# The formation energy of AlMo3 (Immm) and the share of Mo replaced by W that delivers it

Calculations with r2SCAN, run in GPAW, are used to find the share of Mo replaced by W that brings the formation energy of AlMo3 (Immm) to -0.079 eV/atom, allowing 0.007 eV/atom either way. Only certain settings are open to the calculations here, namely 0, 33.3, 66.7 and 100 %.

At 0 %, the starting point, the result is -0.114 eV/atom. The search began at an extreme setting, and the result came out too low. That leaves settings on one side only. Trying 66.7 % next gives -0.012 eV/atom. A linear estimate from the last two runs points to roughly 23 %, so the next run is at 33.3 %, the nearest available, giving -0.074 eV/atom. That meets the target: at 33.3 %, the result is -0.074 eV/atom, close enough to -0.079 eV/atom, after three runs.

Here, for completeness, are all the calculations in the order they were done.

| share replaced (%) | formation energy (eV/atom) |
|---|---|
| 0 | -0.114 |
| 66.7 | -0.012 |
| 33.3 | -0.074 |